Among 8 crystals of space group R-3m, we want one whose minimum direct gap is 6.49 eV, within 0.20 eV. The minimum direct gap is calculated for each candidate in turn, with GLLB-SC in GPAW. The crystal structures had been relaxed beforehand with r2SCAN+D3(BJ). Here is the known mean atomic mass for every candidate.

| candidate | mean atomic mass (u) |
|---|---|
| MgCl2 | 31.7 |
| CdBr2 | 90.7 |
| Bi2TeS2 | 121.9 |
| Bi2S3 | 102.8 |
| CdCl2 | 61.1 |
| Zn3CdCl8 | 49.3 |
| B4PN3 | 14.5 |
| Bi2TeSe2 | 140.7 |

Among crystals of space group R-3m, those with a higher mean atomic mass mostly have a smaller minimum direct gap, judging by earlier results. That shapes which candidate we try. First up is CdBr2, with a minimum direct gap of 4.92 eV. Too low. Next is CdCl2, whose mean atomic mass is lower at 61.1 u, and it gives 6.16 eV. A linear estimate from the last two points lands at about 53.2 u for mean atomic mass. The closest remaining candidate is Zn3CdCl8 (49.3 u), which gives 6.51 eV. Done. Zn3CdCl8 gives 6.51 eV, close enough to 6.49 eV, and it took three runs.